At what strain along [1-100] under uniaxial stress does the band gap of Al2InSb3 (P3m1) reach 0.439 eV, to within 0.004 eV? Calculations with PBE in VASP answer the question. Any answer has to come from a short list, since runs are available at 0, +0.5, +1 and +1.5 % and nowhere in between.

We begin at +0.5 %, which yields 0.411 eV. Too low, then. Since one result says nothing about the direction of change, a further run follows at +1 %, producing 0.381 eV. On a straight line through the last two points, the target falls at about +0.03 %. The closest setting we can use is 0 %, and it yields 0.440 eV. The result is within the tolerance, so the search finishes after three runs.